### Search among crystals that contain oxygen for a target mean nearest-neighbour distance

PBEsol calculations in Quantum ESPRESSO are run one candidate at a time to find which of 9 crystals that contain oxygen has a mean nearest-neighbour distance of 3.087 Å, within 0.020 Å.

Below, the known mean atomic mass is given for each candidate.

```
candidate,mean atomic mass (u)
GaCuO2 (Pna2_1),41.32
Si2GeSnO8 (P3),31.29
K2MoO4 (spinel),34.02
ZrGe3O8 (Cmmm),36.43
ScAlIn2O6 (P4/mmm),39.76
KLaTiO4 (P4/nmm),41.41
Ba2SeO (P4/mmm),92.41
Sc4Al3GaO12 (R3),26.12
CsNa3O2 (C2/m),38.98
```

Earlier results for crystals that contain oxygen show that those with a higher mean atomic mass mostly have a larger mean nearest-neighbour distance, and this guides the choice. The search begins with KLaTiO4, which gives 2.110 Å. Ba2SeO follows, as its mean atomic mass of 92.41 u is higher and the last result was too low. The result is 3.079 Å. This matches the target of 3.087 Å within the tolerance, and after two runs the crystal sought has been found.